Calculations with LDA in FLEUR are used to find a suitable strain along [010] under uniaxial stress for FeNi3B2 (Fmm2). The target is a maximum atomic spin moment of 1.272 μB. The tolerance is 0.010 μB. The structures used here come from a prior relaxation with PBEsol. Runs are possible only at the following settings: 0, +1, +2 and +3 %.

The search starts at +2 %. The result is 1.360 μB. The target is lower than this result. A second point is needed to find the direction. At 0 %, the value is 1.183 μB.

A linear estimate from the last two runs puts the target near +1.0 %. The closest setting that can be used is +1 %. It gives 1.267 μB. This meets the tolerance. The workflow ends the search.